## Finding the biaxial strain in the (0001) plane at which Zr5C2N3 (R-3m) reaches a target strain normal to the plane

Finding the biaxial strain in the (0001) plane at which the strain normal to the plane of Zr5C2N3 (R-3m) is −1.951 %, within 0.200 %, took several SevenNet-l3i5 calculations in SevenNet 0.13.0, which I describe below. I should add that I can only run the calculations at -2.4, -1.2, +1.2 and +2.4 % and at nothing in between.

The first run, at −1.2 %, gave 0.991 %. Since the value was too high and a crystal that is stretched in a plane usually gets thinner across it, the sensible next step was +2.4 %. It gave −1.906 %. Since this lies within the tolerance, the search was complete after two runs.